The task is to find the biaxial strain in the (001) plane at which LaAlO3 (cubic perovskite) has an in-plane stress of -8.373 GPa, within 0.800 GPa, using revPBE+D3(BJ) in CP2K 2026.2. The choice is limited to -2, -1, +1 and +2 %, since runs are possible only there.

The search starts at -1 %, which gives -4.065 GPa.

The value so far is too high. Since more stretching needs more tensile stress, the next setting is -2 %, which gives -8.572 GPa.

That lies close enough to the target of -8.373 GPa, and the search stops here.